Calculations with PBE in VASP 6.6.1 are used to find the share of Sc replaced by Al at which the lattice parameter a of YSc4N5 (Immm) equals 3.008 Å within 0.020 Å. Runs are restricted to 0, 25, 50, 75 and 100 %, and the search is confined to these settings.

The search begins at 0 %, with a result of 3.248 Å. The search began at the limit of the available settings, and the result there was too high. With only one direction left open, the next run took 25 % and returned 3.175 Å. By a straight line through the last two runs, the target lies at about 82 %. Taking the nearest setting, 75 %, the result is 3.051 Å. A linear estimate puts the target at roughly 92 %, so the next run is at 100 %, the closest setting. It gives 2.969 Å. Between the adjacent settings 75 % and 100 % the result crosses 3.008 Å, but neither lands within the tolerance, so no available setting fits. The nearest result is 2.969 Å, from 100 %. A straight line through both results meets the target at roughly 88 %.